We search for the biaxial strain in the (110) plane that brings the density of Ag3Au5 (I4/mmm) to 16.13 g/cm³, within 0.01 g/cm³, using PBEsol calculations in VASP 6.6.1. Calculations are available only at -1, 0, +1 and +2 %.

The first run, at 0 %, gives 16.15 g/cm³. Because stretching a crystal usually lowers its density, a value that is too high points to the next setting, +1 %. It gives 16.09 g/cm³. The target of 16.13 g/cm³ lies between the results for 0 % and +1 %, which are neighbouring settings, yet neither result is within tolerance. The search ends without a match. The nearest result, 16.15 g/cm³, comes from 0 %. Linear interpolation places the target at about +0.3 %.